The aim is a volume per atom of 12.623 Å³ (tolerance 0.040 Å³) for AlRu (CsCl type), to be reached by varying the share of Al replaced by Si. Calculations use PBEsol in VASP. Only the settings 0, 25, 50, 75 and 100 % are admissible for the calculations.

We start at 75 % and obtain 12.415 Å³. This is too low, and one run does not show which direction raises it. A second run at 50 % gives 12.598 Å³. The search is complete after two runs, since this value matches the target within the tolerance.